## InP (zinc blende): locating the share of In replaced by Al that yields a chosen heat capacity at 300 K

The question is at which share of In replaced by Al the heat capacity at 300 K of InP (zinc blende) reaches 22.12 J/(K·mol of atoms), within 0.10 J/(K·mol of atoms). Calculations with PBEsol in Quantum ESPRESSO are used to answer it. Only the settings 0, 25, 50, 75 and 100 % were available for the calculations.

At 0 %, the result was 22.65 J/(K·mol of atoms).

Because the first run was made at the extreme setting and its result was too high, the search can proceed in one direction only. The run at 25 % followed and gave 22.18 J/(K·mol of atoms). The result agrees with the target of 22.12 J/(K·mol of atoms) within the tolerance, so no further runs are needed. The search took two runs.